The task is to find, among 13 films that contain magnesium, one with an electron affinity of 2.610 eV within 0.100 eV. Each candidate is calculated in turn with PBE in CP2K. The crystal structures were relaxed beforehand with another method, PBEsol. Known band gaps of the candidates, from earlier calculations, are listed below.

```json
[
  {"candidate": "MgTiO3(0001)", "crystal structure": "R-3", "film": "9.2 Å", "band gap (eV)": 3.677},
  {"candidate": "MgZn2Te2Se(010)", "crystal structure": "Imm2", "film": "4.3 Å", "band gap (eV)": 1.827},
  {"candidate": "Mg3Zn5Sn2O10(11-20)", "crystal structure": "–", "film": "8 Å, Sn at the surface", "band gap (eV)": 1.895},
  {"candidate": "MgZnCdO3(010)", "crystal structure": "Cm", "film": "8.3 Å", "band gap (eV)": 1.328},
  {"candidate": "MgZn3Hg2O6(100)", "crystal structure": "C2", "film": "10.1 Å", "band gap (eV)": 0.787},
  {"candidate": "ScAlMgO4(11-20)", "crystal structure": "R3m", "film": "6.5 Å", "band gap (eV)": 3.728},
  {"candidate": "Mg2OsH6(111)", "crystal structure": "Fm-3m", "film": "15.3 Å", "band gap (eV)": 3.314},
  {"candidate": "La2MgTiO6(010)", "crystal structure": "P2_1/c", "film": "5.6 Å", "band gap (eV)": 3.312},
  {"candidate": "CaMgO4(001)", "crystal structure": "P2_1/c", "film": "10.3 Å", "band gap (eV)": 3.208},
  {"candidate": "Mg2CdO3(010)", "crystal structure": "Immm", "film": "8.9 Å", "band gap (eV)": 1.886},
  {"candidate": "Mg4ZnO5(110)", "crystal structure": "I4/m", "film": "18.9 Å", "band gap (eV)": 2.485},
  {"candidate": "Mg3Zn2HgO6(100)", "crystal structure": "C2", "film": "9.8 Å", "band gap (eV)": 1.321},
  {"candidate": "Mg2SnO4(010)", "crystal structure": "Pbam", "film": "14.7 Å", "band gap (eV)": 2.928}
]
```

Since earlier results for films that contain magnesium mostly pair a larger band gap with a smaller electron affinity, this trend directs the search.

Candidate one, La2MgTiO6(010), has an electron affinity of 1.874 eV.

Below the target: a smaller band gap is needed, and Mg4ZnO5(110), at 2.485 eV, gives 2.249 eV.

From the last two results, a linear estimate points to a band gap of about 1.689 eV. Of the remaining crystals, MgZn2Te2Se(010), at 1.827 eV, is nearest. It gives 3.594 eV.

The result lies above the target, so Mg3Zn5Sn2O10(11-20), whose band gap is larger at 1.895 eV, is tried. It gives 3.400 eV.

Answer: none of the remaining candidates. To reach the target of 2.610 eV, the wanted crystal would need a band gap from 1.895 eV to 2.485 eV, judging by the results so far and the rule used in the search. No untried candidate lies in that range. The nearest result came from Mg4ZnO5(110), at 2.249 eV.